The task in this exercise is to find the share of Al replaced by B that brings the volume per atom of InAlN2 (P3m1) to 12.32 Å³, to within 0.10 Å³, using PBE as implemented in VASP 6.6.1. Calculations are available only at the following settings: 0, 33.3, 66.7 and 100 %.

We begin at 100 % and obtain 10.74 Å³. Our first choice was an extreme setting, and it produced a value that is too low. Only one side of the range is left to search. Running 66.7 % gives 11.46 Å³. Drawing a straight line through the last two points gives an estimate of about 27 %. We run the nearest setting, 33.3 %, and get 12.30 Å³. That value lies close enough to the target of 12.32 Å³, and the search stops after three runs.